**Tuning the mean nearest-neighbour distance of GeSn (Fmmm) by adjusting the biaxial strain in the (001) plane**

This search looks for the biaxial strain in the (001) plane that brings the mean nearest-neighbour distance of GeSn (Fmmm) to 2.775 Å, with a tolerance of 0.003 Å, using PBE calculations run in the unnamed code. We were able to run the calculations at 0, +1.5, +3 and +4.5 %, and at no other settings.

At 0 %, the starting point, the result is 2.729 Å. Because stretching a crystal usually moves its atoms apart, a result that is too low tells us which side of the range to try next. We therefore choose +1.5 % and obtain 2.752 Å. From a straight line through the latest two values, the target falls at roughly +3.0 %. Running the nearest setting, +3 %, gives 2.776 Å. This lies within the tolerance, which completes the search.